At what biaxial strain in the (010) plane does TiWO4 (Cmmm) reach a strain normal to the plane of −0.491 %, to within 0.080 %? Calculations with PBE in SIESTA 5.4.2 can settle this. For this one, runs can be done at -2, -1, +1 and +2 % and nowhere in between.

A first calculation at −1 % comes out at 0.393 %. At this point the result is too high. The physics helps here: a crystal that is stretched in a plane usually gets thinner across it. So +2 % is the sensible next step, and it returns −0.903 %. A linear estimate from the last two runs says about +1.0 %. So the next run is at +1 %, the nearest available, giving −0.445 %. That meets the target within the tolerance, and the search ends here.